## Crystals that contain oxygen screened for a prescribed elastic constant C44

This section describes a search among 13 crystals that contain oxygen for an elastic constant C44 of 60.4 GPa, with a tolerance of 3.0 GPa. Calculations are performed with MACE-MPA-0+D3(BJ) in MACE, one candidate at a time. Earlier calculations provide the formation energy for each candidate. These values are collected below.

```
candidate,structure,formation energy (eV/atom)
SnCO4,I-4,-1.387
Ti2AlCuO6,R3,-2.733
TiSnPb2O6,P4/mmm,-2.055
ScAlO3,R3c,-3.485
ScIn3O6,R3,-2.275
Ba2TiPbO6,P4/mmm,-2.599
In2CdO4,spinel,-1.666
Al4AsP3O16,I-4,-2.653
BaSrTeO,P4/mmm,-1.832
Mg3Zn4CdO8,P3m1,-1.988
MgSc2SnO6,P-6m2,-2.837
PbGeO3,R32,-1.423
ScBiTeO2,I4mm,-1.991
```

Candidates are selected using a trend found in earlier results for crystals that contain oxygen: those with a higher formation energy mostly have a lower elastic constant C44.

The search starts with TiSnPb2O6, which gives 82.5 GPa.

A higher formation energy is sought in the next candidate because the last result lies above the target. This leads to In2CdO4, with −1.666 eV/atom, which gives 60.5 GPa.

The target is thereby met within the tolerance, and this crystal is taken as the one looked for.